At which share of Si replaced by C does the lattice parameter a of Si (diamond) reach 4.13 Å, within 0.09 Å? This is answered by calculations with LDA in SIESTA. Within this protocol, a run can be made at each of 0, 37.5, 62.5 and 100 %, and at no setting outside this list.

We begin at 37.5 %, which yields 4.62 Å. The value is too high so far. To learn how it responds, the next run is at 62.5 %, giving 4.17 Å. That is within the tolerance, and no further run is needed.